Screening crystals that contain nickel by mean nearest-neighbour distance

Among 10 crystals that contain nickel, the one with a mean nearest-neighbour distance of 2.531 Å, within 0.010 Å, is sought. The mean nearest-neighbour distance is calculated for one candidate at a time, with PBE in GPAW 26.7.0. The mean atomic mass of each candidate is available beforehand. It is shown here.

```
candidate,structure,mean atomic mass (u)
Fe7Ni,C2/m,56.2
Ni2RuSi6,I4/mmm,43.0
TiNiWMo,F-43m,96.6
NiAgRu2,P4mm,92.2
CoNi2IrSi8,P2/m,49.4
Ga4Ni,I4/mmm,67.5
InCoNi,P6_3/mmc,77.5
NiRu,R-3m,79.9
Ni3RuSi4,R3,48.7
CoNiSi4,R-3m,38.3
```

Earlier results are available for crystals that contain nickel. They show that those with a higher mean atomic mass mostly have a larger mean nearest-neighbour distance, and the candidates are chosen accordingly.

The search begins with NiAgRu2. It gives 2.624 Å. Too high a value is found. Next comes InCoNi, whose mean atomic mass is lower, at 77.5 u. The result is 2.534 Å. The target of 2.531 Å is met by this crystal. The search stops here.